In12CuAg2Au (Pmm2): tuning the volume per atom through the biaxial strain in the (100) plane

We seek the biaxial strain in the (100) plane at which In12CuAg2Au (Pmm2) has a volume per atom of 24.366 Å³. A deviation of 0.040 Å³ is accepted. The volume per atom is calculated with r2SCAN, using VASP 6.6.1. The choice of setting is limited. A run can be made at -1.6, -0.8, 0, +0.8 and +1.6 % only.

The search starts at 0 %, which gives 24.473 Å³. The current value is too high. We recall that stretching a crystal usually gives it more volume. This points to -1.6 % as the next setting, and the calculation gives 24.081 Å³.

On a linear estimate, the target lies at about -0.44 %. The nearest setting we can use is -0.8 %. There the value is 24.286 Å³. Neither -0.8 % nor 0 % gives a result within the tolerance, although the target of 24.366 Å³ lies between them. No other setting lies in between. The closest result is 24.286 Å³, from -0.8 %. A straight line between the two points meets the target near -0.46 %.